The task is to find a crystal with a band gap of 2.731 eV, within 0.200 eV. There are 12 crystals of space group I-4 to choose from. We calculate them one by one with HSE06@PBE in GPAW 26.7.0. The atomic positions and cells had been relaxed with PBEsol before these runs. For each candidate we already know the mean atomic mass:

| candidate | mean atomic mass (u) |
|---|---|
| Ga2HgS4 | 67 |
| CsP4F13 | 28 |
| CsSb4F13 | 48 |
| BaSrHfSnO6 | 62 |
| MgCdGe2P4 | 51 |
| HfSi4GeN8 | 34 |
| HfSi5N8 | 31 |
| AlNO4 | 17 |
| Ga2CdSe4 | 81 |
| Si5GeN8 | 23 |
| CsAs4F13 | 38 |
| NaLiGa2S4 | 37 |

For crystals of space group I-4, earlier results link mean atomic mass and band gap. Where the mean atomic mass is higher, the band gap is mostly smaller. This helps us pick candidates. Our first choice is NaLiGa2S4. The calculated band gap is 3.859 eV. The value is above the target. Next comes CsSb4F13, whose mean atomic mass is higher at 48 u. The result is 5.911 eV. The rule of thumb did not work for CsSb4F13. Its result lies further from the target. The mean atomic mass is only part of the story. We go on. Since the value lies above the target, Ga2CdSe4 is chosen next for its higher mean atomic mass of 81 u. It yields 2.263 eV. The value is below the target. Next comes Ga2HgS4, whose mean atomic mass is lower at 67 u. The result is 2.681 eV. The result is close enough to 2.731 eV, and the search stops here.